Tuning the band gap of Al4SeC2S (I-4) by shear strain between [100] and [001]

The shear strain between [100] and [001] is sought at which the band gap of Al4SeC2S (I-4) comes to 2.37 eV, within 0.01 eV. The band gap is calculated with G0W0@r2SCAN in VASP 6.6.1. The geometries used here come from a relaxation with r2SCAN. The admissible settings are 0, +1.8, +3.6 and +5.4 %, and no others.

Run 1 (+5.4 %): 2.29 eV. The starting setting was at one end of the range, and it fell short. Hence only settings on the opposite side are left, and +1.8 % is tried next, giving 2.44 eV.

A straight line through the last two runs reaches the target at about +3.5 %. The nearest available setting is +3.6 %, which gives 2.37 eV. The result lies within the tolerance around the target 2.37 eV. The search stops after three runs.

Each run described above appears below, listed in the order it was made.

| strain (%) | band gap (eV) |
|---|---|
| 5.4 | 2.29 |
| 1.8 | 2.44 |
| 3.6 | 2.37 |